Using GPAW 26.7.0 with PBE, we calculate the density of states near the Fermi level of 14 crystals that contain cobalt, one at a time, until one reaches 0.31 states/eV per atom within 0.05 states/eV per atom. All structures had been relaxed with PBEsol before these calculations.

The mean atomic mass is already known for each candidate and is listed below.

```json
[
  {"candidate": "Al5CoNi", "structure": "Cm", "mean atomic mass (u)": 36},
  {"candidate": "CaCoNiAs2", "structure": "I-4m2", "mean atomic mass (u)": 62},
  {"candidate": "Fe2CoPd", "structure": "P4/mmm", "mean atomic mass (u)": 69},
  {"candidate": "AlGaCoPd", "structure": "P4mm", "mean atomic mass (u)": 66},
  {"candidate": "CoNiSiGe", "structure": "Pmn2_1", "mean atomic mass (u)": 55},
  {"candidate": "Co2NiPt", "structure": "Cmmm", "mean atomic mass (u)": 93},
  {"candidate": "Co3NiSi2Ge2", "structure": "Pm", "mean atomic mass (u)": 55},
  {"candidate": "Al3CoCu2", "structure": "P4/mmm", "mean atomic mass (u)": 44},
  {"candidate": "Al3CoPt4", "structure": "P3m1", "mean atomic mass (u)": 115},
  {"candidate": "CoNiPtRu", "structure": "Pmmm", "mean atomic mass (u)": 103},
  {"candidate": "Al2CoNi", "structure": "Pmn2_1", "mean atomic mass (u)": 43},
  {"candidate": "CoPt", "structure": "CsCl type", "mean atomic mass (u)": 127},
  {"candidate": "Ti3Co3SiGe2", "structure": "P-6", "mean atomic mass (u)": 55},
  {"candidate": "CoRu3", "structure": "Immm", "mean atomic mass (u)": 91}
]
```

Earlier results for crystals that contain cobalt show that those with a higher mean atomic mass mostly have a higher density of states near the Fermi level, which guides our choice among them.

The first result, for CoPt, is 1.60 states/eV per atom.

The value is above the target. The next candidate should have a lower mean atomic mass. Al3CoCu2 has 44 u, and it gives 0.32 states/eV per atom.

That matches the target of 0.31 states/eV per atom, so this is the crystal sought.